We want the share of Mg replaced by Hf that brings the bulk modulus of MgB2 (P6/mmm) to 156 GPa, to within 4 GPa. Calculations with PET-OMAD-S in UPET are used to find it. The workflow can run calculations only at 0, 33.3, 66.7 and 100 %.

The search begins with a run at 33.3 %, which gives 184 GPa.

The value is too high. With only one run we cannot tell the direction, so we try 0 % next and get 153 GPa.

With that, the target is reached within the tolerance and the workflow stops.

If one interpolates between the runs, 156 GPa itself falls at about 3.2 %.